The task is to find which of 16 lead-doped crystals has a substitution energy of 1.024 eV, within 0.100 eV. We shall calculate the substitution energy with MACE-MPA-0 in MACE 0.3.16, taking one candidate after another. The table below lists the change in volume per atom of each candidate, taken from earlier calculations.

```json
[
  {"candidate": "W2MoSi5Ge", "crystal structure": "Cm", "defect": "Pb-doped, cell of 36 atoms", "change in volume (%)": 1.63},
  {"candidate": "InCuO2", "crystal structure": "R-3m", "defect": "Pb-doped, cell of 28 atoms", "change in volume (%)": 3.47},
  {"candidate": "ZnGeAs2", "crystal structure": "I-42d", "defect": "Pb-doped, cell of 40 atoms", "change in volume (%)": 1.73},
  {"candidate": "Ni3Sn", "crystal structure": "P6_3/mmc", "defect": "Pb-doped, cell of 24 atoms", "change in volume (%)": 1.18},
  {"candidate": "ZrSe", "crystal structure": "NiAs type", "defect": "Pb-doped, cell of 36 atoms", "change in volume (%)": 2.09},
  {"candidate": "Ti2WMoSi4", "crystal structure": "Pmm2", "defect": "Pb-doped, cell of 32 atoms", "change in volume (%)": 2.88},
  {"candidate": "Zr10Sn7", "crystal structure": "P-31m", "defect": "Pb-doped, cell of 34 atoms", "change in volume (%)": 0.41},
  {"candidate": "Li2Mg", "crystal structure": "Cmcm", "defect": "Pb-doped, cell of 36 atoms", "change in volume (%)": -0.81},
  {"candidate": "AlGaInAs3", "crystal structure": "Pm", "defect": "Pb-doped, cell of 24 atoms", "change in volume (%)": 3.26},
  {"candidate": "Si", "crystal structure": "I4_1/amd", "defect": "Pb-doped, cell of 32 atoms", "change in volume (%)": 6.51},
  {"candidate": "GaCd2CuSe4", "crystal structure": "I-42m", "defect": "Pb-doped, cell of 32 atoms", "change in volume (%)": 3.24},
  {"candidate": "Sc2AlInN4", "crystal structure": "C2/m", "defect": "Pb-doped, cell of 32 atoms", "change in volume (%)": 3.52},
  {"candidate": "In2Si2O7", "crystal structure": "Fd-3m", "defect": "Pb-doped, cell of 44 atoms", "change in volume (%)": 1.71},
  {"candidate": "AlBiO3", "crystal structure": "R3c", "defect": "Pb-doped, cell of 40 atoms", "change in volume (%)": 0.02},
  {"candidate": "Fe6Ge2B", "crystal structure": "P-62m", "defect": "Pb-doped, cell of 27 atoms", "change in volume (%)": 4.62},
  {"candidate": "LiTlPd2", "crystal structure": "I4/mmm", "defect": "Pb-doped, cell of 32 atoms", "change in volume (%)": 0.24}
]
```

A helpful pattern from earlier results on lead-doped crystals is that a larger change in volume per atom usually comes with a higher substitution energy. We follow it when choosing.

First, Pb-doped LiTlPd2: the calculation gives −0.133 eV.

We are below the target, so we go to Pb-doped W2MoSi5Ge, whose change in volume per atom is larger at 1.63 %. This gives 3.311 eV.

A linear estimate from the last two results suggests a change in volume per atom of about 0.71 %. Among those left, Pb-doped Zr10Sn7 is nearest at 0.41 %. Its result is 0.982 eV.

That is close enough to the target of 1.024 eV, so the search ends with this crystal.